We search 9 films with (100) faces that contain fluorine for one whose ionisation energy equals 3.49 eV within 0.20 eV. Each candidate requires a calculation with PBEsol, carried out in VASP. The mean nearest-neighbour distance of each candidate is known from earlier calculations and is listed in the following table.

| candidate | crystal structure | film | mean nearest-neighbour distance (Å) |
|---|---|---|---|
| CsScF4(100) | I-4m2 | 12.2 Å | 2.095 |
| SnPbOF2(100) | Pmmn | 8.0 Å | 2.231 |
| MgFeF4(100) | Cmmm | 6.7 Å | 1.963 |
| MgCdF4(100) | Cmmm | 7.0 Å | 2.021 |
| NaBF4(100) | Cmcm | 6.8 Å | 1.557 |
| SrZnAsF(100) | P4/nmm | 6.1 Å | 2.412 |
| PbClF(100) | P4/nmm | 10.2 Å | 2.592 |
| BaCdSbF(100) | P4/nmm | 4.6 Å | 2.650 |
| Li2AgF6(100) | P4_2/mnm | 9.5 Å | 1.891 |

Since earlier results for films with (100) faces that contain fluorine show that a larger mean nearest-neighbour distance mostly comes with a lower ionisation energy, the candidates are chosen with this in mind. The first candidate is Li2AgF6(100), and its ionisation energy comes out as 8.81 eV. The value is above the target, which points to a larger mean nearest-neighbour distance. Accordingly, BaCdSbF(100) (mean nearest-neighbour distance 2.650 Å) is calculated and gives 3.57 eV. This agrees with the target of 3.49 eV within the tolerance, which identifies the crystal sought after two runs.